Matching a target band gap within a set of crystals that contain aluminium

We have 12 crystals that contain aluminium and want the one with a band gap of 6.10 eV, allowing 0.20 eV. The band gap is calculated with DD-PBE0 in VASP 6.6.1 for one candidate at a time. For the geometry, we used structures that had already been relaxed with r2SCAN.

The following table gives the known mean atomic mass for each candidate.

```
candidate	mean atomic mass (u)
Al2GaAs3 (I-4m2)	58.1
LaAlO3 (R-3c)	42.8
Al4GaSb5 (I-4)	78.6
AlInAsP (R3m)	61.9
NaMg2AlTe4 (I-42m)	76.1
Al11InO17 (P6_3/mmc)	23.6
Al2GaSb3 (I-4m2)	81.5
Al2Ga2SbAs3 (Amm2)	67.5
Al4GaP5 (I-4)	33.3
Mg2AlAgTe4 (I-42m)	86.7
GaAlN2 (Pmn2_1)	31.2
GaAlAs2 (Pmn2_1)	61.6
```

To choose the next candidate, we use a trend seen in earlier results for crystals that contain aluminium: those with a higher mean atomic mass mostly have a smaller band gap. Starting with Al4GaP5, we get a band gap of 2.30 eV. The value is too low, so we choose Al11InO17, which has a lower mean atomic mass of 23.6 u. The calculation gives 6.01 eV. The result is within the tolerance, and this crystal is the one the search was after.